The biaxial strain in the (100) plane is varied until the mean nearest-neighbour distance of MoSeS (C2/m) comes to 2.4541 Å, within 0.0010 Å. The runs use r2SCAN+D3(BJ) in VASP. Only -2, -1, 0, +1 and +2 % are possible as settings for the runs.

A first run at -2 % gives 2.4262 Å. So far the result is too low. It is known that stretching a crystal usually moves its atoms apart. This points to 0 % as the next setting, which gives 2.4396 Å. A straight line through the last two points crosses the target at about +2.2 %. Of the available settings, +2 % is nearest. It gives 2.4547 Å. This result is close enough to the target, so no further run is needed.